At what pressure does SrCN2 (R-3m) reach a volume per atom of 15.187 Å³, to within 0.090 Å³? I run PBEsol calculations in VASP 6.6.1 to answer that. I can run the calculations at 0, 2, 4, 6 and 8 GPa and at no other settings.

At 0 GPa, the first run comes out at 16.930 Å³. At this point the result is too high, and pressure lowers the volume per atom. That points to 4 GPa, and the run there gives 15.964 Å³.

A straight line through the last two runs reaches the target at about 7.2 GPa. The nearest setting available is 8 GPa, and it gives 15.224 Å³. With 15.224 Å³ at 8 GPa, the target is met after three runs.